The task is to find the share of Al replaced by In at which the lattice parameter a of AlBN2 (P3m1) reaches 2.9479 Å, to within 0.0090 Å. Calculations with LDA in GPAW are used to answer it. Calculations can only be run at the following settings: 0, 33.3, 66.7 and 100 %.

The initial run was made at 100 % and gave 3.0028 Å. Because the first setting was at the edge of the range and its value was too high, the remaining settings all lie in one direction. 66.7 % follows and returns 2.9457 Å. This is within tolerance of the target, so the search ends after two runs.